Here I try to find, out of 11 crystals of space group I-4, one whose minimum optical phonon frequency is 26 cm⁻¹ within 2 cm⁻¹. Each candidate is calculated separately with PBEsol in SIESTA.

The table gives the known mean atomic mass of each candidate.

| candidate | mean atomic mass (u) |
|---|---|
| InPS4 | 45.67 |
| ZnCdCl4 | 53.27 |
| VBS4 | 31.67 |
| Ga2HgSe4 | 93.70 |
| ScPS4 | 34.03 |
| BiPS4 | 61.37 |
| MgHg4Te4Se | 141.60 |
| AlPSe4 | 62.31 |
| CdHg4Te4Se | 150.41 |
| HfTiS4 | 59.10 |
| NiCu2PbS4 | 65.15 |

My choice was guided by earlier results for crystals of space group I-4. In these, a higher mean atomic mass mostly comes with a lower minimum optical phonon frequency.

Starting with BiPS4, I obtain a minimum optical phonon frequency of 42 cm⁻¹.

That is too high, so I take a crystal with a higher mean atomic mass next: Ga2HgSe4, with 93.70 u. It gives 56 cm⁻¹.

The result for Ga2HgSe4 moved away from the target, against the rule of thumb, so the mean atomic mass is not all that counts. I continue the search. Since the value is above the target, I choose MgHg4Te4Se, whose mean atomic mass is higher at 141.60 u. Its result is 26 cm⁻¹.

So this crystal is the one I was looking for, found after three runs.